In this example we wanted to know at which biaxial strain in the (0001) plane the density of Cd2HgTe2Se (P3m1) reached 6.335 g/cm³, within 0.009 g/cm³. We answered this with r2SCAN calculations in VASP 6.6.1. We could only run calculations at -0.75, 0, +0.75 and +1.5 %, so we limited the search to these settings.

Our first run was at 0 %. It gave 6.306 g/cm³.

We were too low at this stage. Since stretching a crystal usually lowers its density, we moved to -0.75 %, on the side that should correct this. That run gave 6.353 g/cm³. We had run out of settings to try. The two neighbouring settings -0.75 % and 0 % bracketed the target of 6.335 g/cm³, yet both missed the tolerance. Of the two, -0.75 % came closer, giving 6.353 g/cm³. A linear estimate between them put the target at roughly -0.46 %.